Finding the share of Ti replaced by Si at which TiO2 (P4_2/mnm) reaches a target mean nearest-neighbour distance

We look for the share of Ti replaced by Si at which TiO2 (P4_2/mnm) has a mean nearest-neighbour distance of 1.870 Å. A difference of 0.009 Å is allowed. The runs use PBE in CP2K 2026.2. Only a fixed set of settings can be used. These are 0, 25, 50, 75 and 100 %.

We begin with 100 % and obtain 1.775 Å. The first run used the setting at one end of the range, and its result was too low. Only settings on one side remain. The next run uses 50 % and gives 1.803 Å. The step helped, but too little. A run further on, at 25 %, gives 1.870 Å. That is within the tolerance, so the search stops here.